Using PBE in CP2K, calculate the effective electron mass of 10 crystals of space group I4/mmm one by one until one comes to 0.95 mₑ within 0.02 mₑ.

Earlier calculations already give the band gap of every candidate. Listed below.

```
candidate      band gap (eV)
Sr2SnO4                2.248
Ba2SrHf4SnO12          3.419
RbAgS                  1.703
BaO2                   2.291
Li2MgSb2O7             0.673
Li2PdH4                1.280
MgSc2O4                2.469
NaLi2F3                7.310
SrPb2F6                4.492
Sc2AlInN4              0.861
```

Guide for the search: among crystals of space group I4/mmm, the band gap and the effective electron mass have mostly risen together in earlier results, a larger band gap going with a larger effective electron mass.

Started with Li2MgSb2O7. Its effective electron mass comes out at 0.31 mₑ.

Since the last result is too low, tried Ba2SrHf4SnO12 (a larger band gap, 3.419 eV) and got 0.94 mₑ.

This crystal meets the target of 0.95 mₑ. Search ended after two runs.